## Determination of the biaxial strain in the (100) plane at which BiSbS3 (C2) attains a prescribed effective electron mass

At which biaxial strain in the (100) plane does the effective electron mass of BiSbS3 (C2) come to 0.456 mₑ, within 0.005 mₑ? Calculations with PBE, carried out in VASP, are used to answer this. A run may be performed at each of the settings 0, +1.2, +2.4 and +3.6 %, but at no other setting.

The initial calculation at +3.6 % yields 0.423 mₑ.

The first run, at the extreme setting, gave a value that was too low, which leaves only one direction open. The run at +1.2 % comes next and yields 0.478 mₑ.

A linear estimate from the last two results places the target at about +2.2 %. The closest setting available, +2.4 %, gives 0.453 mₑ.

The target is thus met within the tolerance, and the search concludes after three runs.